Crystals of space group Cmcm: screening by density

Which of 10 crystals of space group Cmcm has a density of 4.2 g/cm³, within 0.1 g/cm³? To answer this, the density is computed for each candidate in turn, with r2SCAN in the unnamed plane-wave code.

The mean atomic mass of each candidate is already known and is listed below.

| candidate | mean atomic mass (u) |
|---|---|
| CaSO4 | 22.7 |
| ZrAl2O5 | 28.1 |
| YbSi | 100.6 |
| BaCaSO | 56.4 |
| TiAl2O5 | 22.7 |
| KAuS | 89.4 |
| Cu2Te | 84.9 |
| BaSr2O3 | 60.1 |
| Sc3AlGaN5 | 30.2 |
| SrSnO3 | 50.9 |

Earlier results for crystals of space group Cmcm show that a higher mean atomic mass mostly goes with a higher density. This tendency guided the choice of candidates. The search begins with TiAl2O5, which gives 3.7 g/cm³. The result lies below the target, so Sc3AlGaN5, whose mean atomic mass is higher at 30.2 u, is calculated next. It yields 4.8 g/cm³. From the last two results, a linear estimate gives a mean atomic mass of roughly 26.1 u. The nearest remaining candidate, ZrAl2O5, has 28.1 u and gives 4.2 g/cm³. This crystal is therefore the one sought.